**Matching a target density among crystals that contain scandium**

The question is which of the 14 crystals that contain scandium reaches a density of 6.2 g/cm³ within 0.2 g/cm³. Each candidate gets its own calculation with PBEsol in SIESTA.

For all candidates the mean atomic mass is known in advance.

\begin{tabular}{lr}
\hline
candidate & mean atomic mass (u) \\
\hline
Lu3Sc2N5 (R-3m) & 68.5 \\
ScAl2B3N6 (P31m) & 17.9 \\
Sc2Al2As3N (I4/mmm) & 47.8 \\
ScPb2AsS6 (Fm-3m) & 72.7 \\
Sc6AlInN8 (C2/m) & 32.7 \\
ScAg4 (I4/m) & 95.3 \\
ScCuSO (R3m) & 39.1 \\
NaScF4 (R-3m) & 24.0 \\
Sr2ScNbO6 (P4/mmm) & 40.9 \\
ScIn3 (Cu3Au type) & 97.4 \\
Mg2Sc2AlGaO8 (Pm) & 25.9 \\
ScZr2HfCu4Si8 (I4mm) & 55.3 \\
Sc2AlInO6 (R3) & 32.8 \\
ScAlSeS2 (P2/m) & 43.0 \\
\hline
\end{tabular}

Among crystals that contain scandium, those with a higher mean atomic mass mostly have a higher density. Earlier results show this. The search uses it. First comes Sc2Al2As3N, with a density of 4.6 g/cm³. Since this falls short of the target, the search moves to a higher mean atomic mass. Lu3Sc2N5 has 68.5 u and gives 9.2 g/cm³. Joining the last two results with a straight line gives a target mean atomic mass of about 55.0 u. Next is ScZr2HfCu4Si8, the closest left at 55.3 u. It gives 6.1 g/cm³. This crystal is the one sought. No further candidates need checking.